Task: find the strain along [1-100] under uniaxial stress that brings the volume per atom of Te (P3_221) to 31.696 Å³ (tolerance 0.010 Å³). Method: PBE+D3(BJ), program: Quantum ESPRESSO. Runs can be carried out at -1, -0.5, 0, +0.5 and +1 % and at no other setting.

Starting at +0.5 % gives 31.837 Å³. The current result is too high. It is known that stretching a crystal usually gives it more volume. The search therefore moves to -0.5 %, which yields 31.694 Å³. This meets the target 31.696 Å³ within the tolerance. The search ends, having taken two runs.